Here, 10 crystals of space group P3m1 are candidates, and the task is to find one whose transverse speed of sound is 1.5 km/s, within 0.1 km/s. Transverse speed of sound is calculated for each in turn with PET-MAD-S 1.6+D3(BJ) in UPET.

Known values of mean atomic mass for all candidates are as follows.

| candidate | mean atomic mass (u) |
|---|---|
| Ga2InSbAs2 | 88 |
| Al6As5P | 47 |
| Al2InP2N | 41 |
| CdHgSeS | 106 |
| AlGaInN3 | 42 |
| In2CS | 68 |
| Mg3CdSeS3 | 45 |
| In6As5P | 91 |
| AlBPN | 21 |
| Al2CS | 25 |

Earlier results for crystals of space group P3m1 show that those with a higher mean atomic mass mostly have a lower transverse speed of sound, and this guides the choice. For the first candidate, Al2InP2N, the result is 3.3 km/s. Too high. Next comes In2CS, whose mean atomic mass is higher at 68 u, and it gives 2.4 km/s. Drawing a straight line through the last two results points to a mean atomic mass of about 95 u. In6As5P, with 91 u, is nearest among those left and gives 2.2 km/s. Since the result is too high, CdHgSeS is chosen for its higher mean atomic mass (106 u). It gives 1.5 km/s. Here the result falls within the tolerance, identifying this crystal as the one looked for.